This example shows how to search 13 crystals that contain aluminium for a mean nearest-neighbour distance of 2.057 Å, to within 0.030 Å, by calculating the mean nearest-neighbour distance of one candidate at a time with r2SCAN+D3(BJ) in VASP.

The following table gives the mean atomic mass of each candidate. These values are already known.

```
candidate  structure  mean atomic mass (u)
Al2GaB3N6      P-6m2                    20
AlClO           Pmmn                    26
AlBSb2           R3m                    70
AlB4P2N3          Cm                    17
MgAlInO4         R3m                    33
Al4C3           R-3m                    21
AlAs            Pa-3                    51
AlGaInAs3       P3m1                    73
Al2SeS           R3m                    41
AlN         P4_2/mnm                    20
GaAlAs2          R3m                    62
AlB5P3N3        Amm2                    18
AlPbTe3        P-31m                   123
```

Earlier results for crystals that contain aluminium show that those with a higher mean atomic mass mostly have a larger mean nearest-neighbour distance. We use this to guide our choice.

We start with GaAlAs2, whose mean nearest-neighbour distance comes out as 2.444 Å.

Too high. Following the rule of thumb, we move to a lower mean atomic mass and try MgAlInO4 (33 u), which gives 1.932 Å.

A linear estimate from the last two results suggests a mean atomic mass of about 40 u. Among those left, Al2SeS is nearest at 41 u. Its result is 2.373 Å.

Let us take stock after three runs. The results and the rule we followed both point to mean atomic mass between 33 u and 41 u for the crystal we are looking for. Unfortunately, no untried candidate lies in that window, and so we stop. For the record, MgAlInO4 came closest, with 1.932 Å.